## Data on AlGaBAs3 (P3m1): band gap versus biaxial strain in the (11-20) plane

This section follows a search for the biaxial strain in the (11-20) plane that brings the band gap of AlGaBAs3 (P3m1) to 0.697 eV, with a tolerance of 0.020 eV, based on HSE03 runs in VASP. Each structure entered these calculations after a prior relaxation with PBEsol. Runs are available at 0, +1, +2 and +3 % and at no other settings, which means the setting in question can only be one of these.

Starting at +2 %, the calculation gives 0.583 eV.

Being too low, this value calls for a second run to settle the direction, made at +1 % and giving 0.690 eV. The result is within the tolerance of the target, which concludes the search.